Which of the crystals of space group P3m1 that contain sulfur has the wanted longitudinal speed of sound?

Using Stillinger-Weber in LAMMPS 22 Jul 2025, we calculate the longitudinal speed of sound of 8 crystals of space group P3m1 that contain sulfur one at a time until one comes to 3.73 km/s, within 0.04 km/s.

Each candidate comes with a known mean atomic mass, as listed below.

| candidate | mean atomic mass (u) |
|---|---|
| Cd3Hg3Se5S | 113.83 |
| Zn4Hg4Te5S3 | 112.38 |
| Zn2SeS | 60.45 |
| Cd4TeSeS2 | 90.04 |
| Cd3Te2S | 104.08 |
| Cd4Hg2Se5S | 106.48 |
| Hg2SeS | 128.05 |
| Cd2SeS | 83.96 |

Within crystals of space group P3m1 that contain sulfur, earlier results show the mean atomic masses and longitudinal speeds of sound mostly moving in opposite directions, with a higher mean atomic mass usually meaning a lower longitudinal speed of sound. This is what guides our choice.

The first candidate is Zn4Hg4Te5S3, and its longitudinal speed of sound comes out as 3.57 km/s.

The value is too low. Cd4Hg2Se5S has a lower mean atomic mass, namely 106.48 u, so it comes next, giving 3.75 km/s.

This crystal meets the target of 3.73 km/s within the tolerance, which ends the search after two runs.